At what shear strain between [100] and [001] does the mean nearest-neighbour distance of CuAuSn2 (Pmma) reach 2.6650 Å within 0.0009 Å? Runs with PBEsol in GPAW 26.7.0 settle this. Calculations are available only at 0, +1.5, +3 and +4.5 %, so the answer must be chosen from these settings.

A first calculation at +1.5 % yields 2.6710 Å. The result lies above the target, but one run cannot tell which way the setting should move. A run at +4.5 % gives 2.6575 Å. The last two points, joined by a straight line, meet the target at roughly +2.8 %. The closest available setting is +3 %, with a result of 2.6646 Å. The result is within the tolerance, which ends the search after three runs.

The table that follows gives each run in turn, from first to last.

```
strain (%),mean nearest-neighbour distance (Å)
1.5,2.6710
4.5,2.6575
3,2.6646
```